Aim: to find the pressure at which the shortest interatomic distance of HgSe (zinc blende) reaches 2.43 Å, within 0.01 Å. Method: r2SCAN calculations in the unnamed plane-wave code. No setting other than -2, -1, 0, 0.9, 2.1, 4.5, 9, 15, 22.5 and 30 GPa can be used in the runs.

The first run is made at 0 GPa and gives 2.68 Å. The current result is too high. It is known that pressure usually brings the atoms closer together, so the search moves to 15 GPa, where the value is 2.52 Å. Estimate (straight line through the last two runs): about 23.44 GPa. Next run at 22.5 GPa, nearest available. Result: 2.47 Å. The last two runs, joined by a straight line, place the target at about 28.50 GPa. At 30 GPa, the nearest setting available, the result is 2.43 Å. This is within the tolerance, and the search ends.